The task is to find, among 11 crystals that contain sulfur, one with a mean nearest-neighbour distance of 2.68 Å, within 0.03 Å. Candidates are calculated one by one with PBE+U in VASP 6.6.1.

Already known for all candidates is the mean atomic mass, listed here:

| candidate | structure | mean atomic mass (u) |
|---|---|---|
| HgPbS2 | P3m1 | 118 |
| MgPbS2 | P3m1 | 74 |
| ZrS | rock salt | 62 |
| Zn4Se3S | R3m | 66 |
| CdPb2SeS2 | P3m1 | 112 |
| Eu2TeS | P4/mmm | 116 |
| Cd2TeS | P-4m2 | 96 |
| ZnS | zinc blende | 49 |
| CdS | zinc blende | 72 |
| Ag4SO | P-43m | 80 |
| Cu4SO | P-43m | 50 |

Among crystals that contain sulfur, those with a higher mean atomic mass mostly have a larger mean nearest-neighbour distance. We use this trend to choose the next candidate. ZnS is calculated first and gives 2.34 Å. Below target. We move to a higher mean atomic mass and calculate MgPbS2, at 74 u. This gives 2.57 Å. Drawing a straight line through the last two points gives a mean atomic mass near 86 u. Ag4SO, at 80 u, is the nearest remaining choice. It yields 2.13 Å. Ag4SO does not follow the rule of thumb. Its result lies further from the target. The mean atomic mass is clearly not the only factor, and the search goes on. Since the result is too low, the next choice is HgPbS2, with a higher mean atomic mass of 118 u. The calculation gives 2.66 Å. Its result meets the target of 2.68 Å. This crystal is the answer.